# Choosing the share of Pb replaced by Sn that gives PbS (rock salt) a wanted volume per atom

This search concerns PbS (rock salt) and its volume per atom. The target is 24.740 Å³, with a tolerance of 0.100 Å³. The setting to vary is the share of Pb replaced by Sn, and the runs use PBEsol in VASP 6.6.1. Runs can be carried out at 0, 25, 50, 75 and 100 % and at no other settings.

At 100 %, the first run gives 23.614 Å³. The first run was made at a setting at one end of the range, and its value was too low, so only settings on one side remain. The next run therefore uses 50 %, which gives 24.758 Å³. That meets the target of 24.740 Å³. No further runs are needed.